A crystal with a target band gap among crystals of space group C2

The target is a band gap of 2.6 eV, within 0.2 eV, among 9 crystals of space group C2. Each candidate's band gap is calculated in turn with PBEsol in GPAW 26.7.0. Before these calculations, the structures were relaxed with PBE, a different method.

Each candidate's mean atomic mass is known beforehand and listed here.

| candidate | mean atomic mass (u) |
|---|---|
| ZrSi2O6 | 27 |
| W2MoSiGe5 | 95 |
| K4Na4Si3GeAs8 | 50 |
| Si3Ge3N8 | 30 |
| HfSi2O6 | 37 |
| TiSi2O6 | 22 |
| NaGaP2S7 | 34 |
| LuYSi2O7 | 39 |
| YScSi2O7 | 27 |

Earlier results for crystals of space group C2 show that those with a higher mean atomic mass mostly have a smaller band gap. I used this to choose the candidates. NaGaP2S7 comes first. The calculation gives 1.9 eV. Below the target. ZrSi2O6 has a lower mean atomic mass, 27 u, and gives 5.1 eV. A linear estimate through the last two results puts the mean atomic mass at about 32 u. The nearest remaining crystal, Si3Ge3N8 at 30 u, gives 2.7 eV. This crystal is the one being sought, so the search ends after three runs.